# Which share of Si replaced by Ge gives W2MoSi6 (C222) the wanted lattice parameter a

For W2MoSi6 (C222), the share of Si replaced by Ge is varied until the lattice parameter a reaches 4.81 Å, within 0.01 Å. Each value comes from PBEsol in SIESTA. Settings available for runs: 0, 16.7, 50, 83.3 and 100 %. Intermediate values are not covered.

We start at 50 % and obtain 4.69 Å.

Too low, but one run alone gives no direction. A second run at 100 % gives 4.81 Å.

This matches the target of 4.81 Å within tolerance. The search stops after two runs.